## Screening crystals of four elements by maximum zone-centre phonon frequency without LO shift

Looking among 13 crystals of four elements for a maximum zone-centre phonon frequency without LO shift of 188.37 cm⁻¹ within 20.00 cm⁻¹. Maximum zone-centre phonon frequency without LO shift is calculated for one candidate at a time, with PBE+D3(BJ) in CP2K.

From earlier calculations, the candidates have the following volumes per atom.

```json
[
  {"candidate": "GaIn2Sb2As (Imm2)", "volume per atom (Å³)": 30.98},
  {"candidate": "RbSrIBr2 (P4/mmm)", "volume per atom (Å³)": 44.64},
  {"candidate": "RbSnIBr2 (P4/mmm)", "volume per atom (Å³)": 41.64},
  {"candidate": "GaInSbP (R3m)", "volume per atom (Å³)": 27.54},
  {"candidate": "Ga4SbPN2 (I-42m)", "volume per atom (Å³)": 17.38},
  {"candidate": "Al2GaInO6 (R3)", "volume per atom (Å³)": 9.87},
  {"candidate": "AlPTe2S2 (C2)", "volume per atom (Å³)": 28.85},
  {"candidate": "AlGaInP3 (Imm2)", "volume per atom (Å³)": 21.99},
  {"candidate": "RbPbIBr2 (P4/mmm)", "volume per atom (Å³)": 43.92},
  {"candidate": "ZnAlCuP2 (Pmmm)", "volume per atom (Å³)": 17.41},
  {"candidate": "RbGeIBr2 (P4/mmm)", "volume per atom (Å³)": 35.38},
  {"candidate": "Cs2InAgCl6 (Fm-3m)", "volume per atom (Å³)": 29.22},
  {"candidate": "CdHgPCl (Pmm2)", "volume per atom (Å³)": 28.11}
]
```

Earlier results for crystals of four elements show that those with a larger volume per atom mostly have a lower maximum zone-centre phonon frequency without LO shift. This guides the choice. Run 1 is AlPTe2S2, with maximum zone-centre phonon frequency without LO shift at 504.58 cm⁻¹. The result is too high, so RbSrIBr2 follows, its volume per atom larger at 44.64 Å³. Result 180.28 cm⁻¹. This crystal meets the target of 188.37 cm⁻¹ within tolerance. Search ends.